Candidates from 14 crystals of two elements are calculated one by one with optB88-vdW in CP2K until one has an elastic constant C44 of 63 GPa within 4 GPa.

Earlier calculations give the following values of mean nearest-neighbour distance for the candidates.

```
candidate    structure  mean nearest-neighbour distance (Å)
SiS2         CdI2 type                                 2.33
YCd          CsCl type                                 3.24
InSe          P6_3/mmc                                 2.70
NbP             I4_1md                                 2.55
BaB6             Pm-3m                                 1.95
CdAg         CsCl type                                 2.95
OsO3         ReO3 type                                 1.88
AlSb       zinc blende                                 2.70
YPb3        Cu3Au type                                 3.49
RuSe2             Pa-3                                 2.52
GaN        zinc blende                                 1.98
TiC        zinc blende                                 2.05
HfTe2        CdI2 type                                 2.91
SiGe       zinc blende                                 2.43
```

Among crystals of two elements, a larger mean nearest-neighbour distance has mostly gone with a lower elastic constant C44 in earlier results. The choice is guided by this.

CdAg comes first and gives 42 GPa. Since the result is too low, we turn to a smaller mean nearest-neighbour distance and take InSe (2.70 Å). It gives 8 GPa. The result for InSe runs against the rule of thumb and lies further from the target, so more than the mean nearest-neighbour distance matters. We continue. Since the result is too low, we turn to a smaller mean nearest-neighbour distance and take TiC (2.05 Å). It gives 67 GPa. This result is within tolerance of the target, so this is the crystal sought.